In this exercise we ask at which biaxial strain in the (0001) plane the band gap of LuYSe2F2 (R-3m) reaches 1.564 eV, within 0.020 eV. We answer it with LDA (VWN) calculations in FLEUR MaX-R8.1. All crystal structures were first relaxed with PBE, and the calculations were then done on those structures. Keep in mind that results can be obtained for -1.6, -0.8, 0, +0.8 and +1.6 % only, so those are the settings we can check.

As a starting point we take 0 %, which gives 1.646 eV.

Too high so far. To see which way the value moves, we make a second run at +1.6 %, which gives 1.805 eV.

Using a linear estimate through the last two points gives about -0.83 %. The nearest setting is -0.8 %, and there the value is 1.560 eV.

The result falls within the tolerance, so the search is finished after three runs.